Search over biaxial strain in the (100) plane for a wanted minimum direct gap of SrSnO3 (Imma)

The biaxial strain in the (100) plane at which the minimum direct gap of SrSnO3 (Imma) reaches 2.261 eV, within 0.030 eV, was determined by calculations with PBEsol in VASP 6.6.1. No runs can be made at settings other than -2, -1, 0, +1 and +2 %.

A value of 1.922 eV was obtained from the first run, at 0 %. Too low a value was obtained, and one run does not show which way to go. A second run at −1 % gave 2.096 eV. A straight line through the last two runs reaches the target at about −1.9 %. The nearest available setting, −2 %, was run next and gave 2.260 eV. The tolerance is met by this value, so the search was concluded.